### Strain along [11-20] under uniaxial stress needed for the target minimum direct gap of In2SeS (P-6m2)

The task is to find the strain along [11-20] under uniaxial stress giving In2SeS (P-6m2) a minimum direct gap of 0.600 eV, to within 0.005 eV. Runs are done with PBE+D3(BJ) in VASP 6.6.1. At present, runs can be done only at -1.5, -1, -0.5 and 0 %.

Starting at -1 % gives 0.571 eV.

The value is too low, but a single run cannot tell which way to move. At -1.5 % we get 0.601 eV.

The result meets the target of 0.600 eV within tolerance, and the search is complete.

By interpolation, the value would be exactly 0.600 eV at about -1.483 %.